The question is which of 10 crystals that contain terbium has a volume per atom of 12.8 Å³, within 0.7 Å³. The volume per atom is calculated for one candidate at a time with PBE+U in VASP. For all candidates the mean atomic mass is known in advance:

| candidate | structure | mean atomic mass (u) |
|---|---|---|
| TbCo7O12 | Im-3 | 38.17 |
| Gd3Tb2Hg3 | P6_3/mcm | 173.92 |
| SrTbMn4O7 | Cc | 44.48 |
| TbCrO3 | Pnma | 51.78 |
| Gd4Tb5Mg5Au4 | P4/mmm | 129.61 |
| TbFeGe2O7 | C2/m | 42.91 |
| Tb2NiO4 | Cmce | 62.94 |
| Gd4TbAg2Sb | I4/mcm | 140.68 |
| Eu2TbCo3Pb | Cmcm | 120.98 |
| EuTb2Pd3 | Pnma | 131.51 |

For crystals that contain terbium, earlier results suggest that a higher mean atomic mass mostly goes with a larger volume per atom, and the choice of candidates follows this.

1. The first candidate is TbCo7O12, and its volume per atom comes out as 9.2 Å³.
2. Since the value is too low, a higher mean atomic mass is needed. Tb2NiO4 has 62.94 u and gives 12.5 Å³.

The search is complete after two runs, since this crystal is the one that was looked for.